At what biaxial strain in the (001) plane does the in-plane stress of Ge2N2O (Cmc2_1) come to −1.332 GPa, within 0.300 GPa? To find out, calculations were run with PBEsol in GPAW. Calculations are available only at the settings -1.6, -0.8, +0.8 and +1.6 %.

A first calculation at −1.6 % gives a value of −2.831 GPa. The value so far is too low. Since more stretching needs more tensile stress, the next run used +0.8 %, which gave 1.496 GPa. A linear estimate from the last two results places the target near −0.77 %. The closest setting that can be used is −0.8 %, and it yields −1.422 GPa. Since this value is within the tolerance of the target value, no further runs are needed.